Calculations with MACE-MPA-0 in MACE were used to determine the biaxial strain in the (10-10) plane at which the mean nearest-neighbour distance of Si3Ge3N8 (R3) reaches 1.7791 Å, within 0.0010 Å. No settings other than -1.2, 0, +1.2 and +2.4 % were considered in the calculations.

A first run is made at +2.4 %. It gives 1.7933 Å.

The next run used +1.2 %, which gave 1.7858 Å. This setting was chosen on the side indicated by physics, since stretching a crystal usually moves its atoms apart and the preceding value was too high.

A straight line through the last two runs reaches the target at about +0.1 %. The nearest available setting is 0 %, which gives 1.7785 Å.

This value lies within the tolerance, so the search was concluded after three runs.